Aim: find the pressure at which Ca2TiSnO6 (P4/mmm) has a band gap of 2.46 eV (tolerance 0.01 eV). Method: r2SCAN, run in VASP 6.6.1. Only 0, 3, 6, 9 and 12 GPa can be run, and nothing else is available.

Run 1, at 12 GPa, gives 2.50 eV.

An end setting was used first and its value is too high. Only one side is left to search, and 9 GPa comes next, with 2.46 eV. This is close enough to 2.46 eV, so the search ends here, after two runs.